The formation energy of crystals of space group Amm2 that contain gold and the search for a given value

Using PBEsol in VASP 6.6.1, I calculated the formation energy for one candidate at a time, to find which of 11 crystals of space group Amm2 that contain gold reaches -0.1431 eV/atom within 0.0200 eV/atom. From earlier calculations, the volume per atom of every candidate is already known. The values are as follows.

| candidate | volume per atom (Å³) |
|---|---|
| AuPd5Sn2 | 16.06 |
| Sr3Ca3ZnAu2Hg | 29.97 |
| NaAuCl2 | 21.45 |
| Zn3Ga2Au3 | 15.92 |
| Au2BrCl | 20.83 |
| AgAu2Pd2Pt | 15.73 |
| In2Au2SnSb | 24.32 |
| In4Ag3Au2Sn | 20.48 |
| Ag7Au2Sn3 | 18.80 |
| Hf2Ga3Au3 | 17.15 |
| Co5AuSn2 | 13.33 |

Among crystals of space group Amm2 that contain gold, a larger volume per atom has mostly gone together with a lower formation energy in earlier results, and this guided the search. Starting with Sr3Ca3ZnAu2Hg, I obtained a formation energy of -0.4792 eV/atom. Since this falls short of the target, I turned to a crystal with a smaller volume per atom, namely In2Au2SnSb (24.32 Å³), and obtained -0.1514 eV/atom. This crystal is therefore the one sought, found after two runs.